This search seeks the biaxial strain in the (001) plane for which Cu3AuSn4 (C2) has a mean nearest-neighbour distance of 2.5584 Å, with a tolerance of 0.0010 Å. Each run is an LDA calculation performed in the unnamed plane-wave code. Within this study, a crystal can be evaluated at -1, -0.5, 0, +0.5 and +1 % only.

At 0 %, the initial calculation yields 2.5609 Å. So far the value is too high. It is known that stretching a crystal usually moves its atoms apart. The search therefore moves to -1 %, and the result is 2.5465 Å.

Between -1 % and 0 % the target must be crossed. The next calculation is accordingly placed at -0.5 % and gives 2.5540 Å. The settings -0.5 % and 0 % are neighbours, and the target of 2.5584 Å lies between their results, but neither result is within the tolerance. The closer of the two is 0 %, with 2.5609 Å. A linear interpolation between them reaches the target at about -0.18 %.